Goal: which of 11 films with (010) faces that contain sulfur has a surface energy of 0.28 J/m², within 0.01 J/m²? Surface energy calculated one candidate at a time, with r2SCAN in VASP.

The table lists the mean nearest-neighbour distance for each candidate. These values come from earlier calculations.

```
candidate,crystal structure,film,mean nearest-neighbour distance (Å)
SrSO3(010),P2_1/m,5.3 Å,1.72
ZnNiS4(010),P2_1/c,8.6 Å,2.17
ZnCdSeS(010),Pmc2_1,14.1 Å,2.42
Cd5HgS6(010),Cm,12.6 Å,2.50
Zn5TeSeS3(010),Imm2,7.9 Å,2.34
BaSnS2(010),P2_1/c,6.2 Å,2.68
CuAsS(010),Pnma,3.8 Å,2.21
Zn2BeSeS2(010),Imm2,5.6 Å,2.19
MgZn2CdS4(010),Cm,3.9 Å,2.29
BiSI(010),Pnma,8.3 Å,2.68
PbSnS2(010),Amm2,8.1 Å,2.62
```

For films with (010) faces that contain sulfur, a larger mean nearest-neighbour distance mostly goes with a lower surface energy. That is from earlier results. We use it to pick the next candidate.

First candidate: CuAsS(010). Surface energy: 0.42 J/m². Over target, so larger mean nearest-neighbour distance next. Candidate Cd5HgS6(010), mean nearest-neighbour distance 2.50 Å. Result: 0.45 J/m². Wrong direction with Cd5HgS6(010), despite its mean nearest-neighbour distance. Keep searching. Over target, so larger mean nearest-neighbour distance next. Candidate BaSnS2(010), mean nearest-neighbour distance 2.68 Å. Result: 0.24 J/m². Linear estimate: mean nearest-neighbour distance near 2.65 Å. Nearest remaining candidate is PbSnS2(010), at 2.62 Å. Got 0.28 J/m². This crystal is the one we wanted. Search done after four runs.